## Sc3AlN4 (P4/mmm): strain along [110] under uniaxial stress for a specified volume per atom

The strain along [110] under uniaxial stress that brings the volume per atom of Sc3AlN4 (P4/mmm) to 10.40 Å³ ± 0.01 Å³ is sought, using PBEsol in Quantum ESPRESSO. Only the following settings are available for runs: -2.4, -1.2, 0, +1.2 and +2.4 %.

Starting at 0 % gives 10.55 Å³. The current value is too high, and stretching a crystal usually gives it more volume. The search therefore moves to -1.2 %. The result there is 10.48 Å³. A straight line through the last two runs reaches the target near -2.6 %. The nearest available setting, -2.4 %, gives 10.41 Å³. This is close enough to 10.40 Å³. The search is complete.